Among crystals of space group R-3m, a crystal with a given minimum direct gap

Among 10 crystals of space group R-3m, the aim is to find one with a minimum direct gap of 0.80 eV, within 0.05 eV, by calculating the minimum direct gap with r2SCAN in VASP 6.6.1 for one candidate after another. Prior to the calculations, PBEsol was used to relax the crystal structures. Already known for each candidate is the mean atomic mass, given in the following table.

```
candidate  mean atomic mass (u)
ZrTiO4                       34
Sr3P2O8                      35
LaTaS2O2                     69
Y2ScGaN4                     44
YGa4N5                       44
Rb4AsF                       73
MgSnO2                       44
YAl4N5                       27
YIn4N5                       62
GaCuO2                       41
```

Since earlier results for crystals of space group R-3m show a higher mean atomic mass mostly going with a smaller minimum direct gap, the candidates are chosen accordingly.

For YGa4N5, the first candidate, the result is 1.24 eV. Next, because the value is too high, comes YIn4N5, whose mean atomic mass of 62 u is higher. Its result is 1.01 eV. Since the result is too high, the next candidate has a higher mean atomic mass. This is LaTaS2O2, at 69 u, and it gives 1.03 eV. Against expectation, LaTaS2O2 led away from the target, so factors besides the mean atomic mass matter. The search continues nonetheless. Since the result is too high, the next candidate has a higher mean atomic mass. This is Rb4AsF, at 73 u, and it gives 0.78 eV. The crystal thus meets the target within the tolerance, and the search ended.